### Electron affinity among films with (10-10) faces

The task is to find, among 13 films with (10-10) faces, one with an electron affinity of 1.90 eV, within 0.08 eV. Candidates are calculated one by one with LAK in VASP. Before these calculations, the structures had been relaxed with PBE. Earlier calculations give the band gap for each candidate. The values are listed below.

| candidate | crystal structure | film | band gap (eV) |
|---|---|---|---|
| MgTe(10-10) | – | 12 Å, Te at the surface | 3.1 |
| Mg3Te2Se(10-10) | – | 12 Å, Se at the surface | 3.1 |
| LuF3(10-10) | P-3m1 | 13.4 Å | 7.4 |
| GaN(10-10) | wurtzite | 11.2 Å | 2.0 |
| AlP(10-10) | wurtzite | 13.5 Å | 2.4 |
| Mg3Te2S(10-10) | – | 12 Å, S at the surface | 3.1 |
| Na2LiF3(10-10) | P-3m1 | 11.0 Å | 5.9 |
| LiMgP(10-10) | P-62m | 22.7 Å | 0.9 |
| InSb(10-10) | wurtzite | 8.1 Å | 1.0 |
| SiC(10-10) | P6_3mc | 10.7 Å, H-capped | 3.4 |
| AlN(10-10) | wurtzite | 13.5 Å | 3.1 |
| Pb6SeS5(10-10) | P-3m1 | 11.1 Å | 1.2 |
| ZnS(10-10) | wurtzite | 10.0 Å | 3.0 |

For films with (10-10) faces, band gap and electron affinity mostly move in opposite directions in earlier results. A larger band gap thus points to a smaller electron affinity. This rule is limited to films with (10-10) faces.

1. MgTe(10-10) is calculated first and gives 2.96 eV.
2. Since the result is too high, the next choice is Na2LiF3(10-10), with a larger band gap of 5.9 eV. The calculation gives 1.29 eV.
3. Below target. We move to a smaller band gap and calculate SiC(10-10), at 3.4 eV. This gives 1.87 eV.

Its result meets the target of 1.90 eV. This crystal is the answer.